Finding the strain along [0001] under uniaxial stress that gives BaBiO3 (R-3) a chosen volume per atom

The strain along [0001] under uniaxial stress is varied until the volume per atom of BaBiO3 (R-3), calculated with SCAN+rVV10 in VASP, lies within 0.010 Å³ of 16.385 Å³. The choice is limited to -3, -2, -1 and 0 %, since runs are possible only there.

The search starts at 0 %, which gives 16.459 Å³.

So far the result is too high, and stretching a crystal usually gives it more volume. The search therefore continues with -2 %, giving 16.310 Å³.

Through the last two results, a straight line meets the target at about -1.0 %, so the next run is at -1 %. It gives 16.386 Å³.

This is within the tolerance, so the search ends after three runs.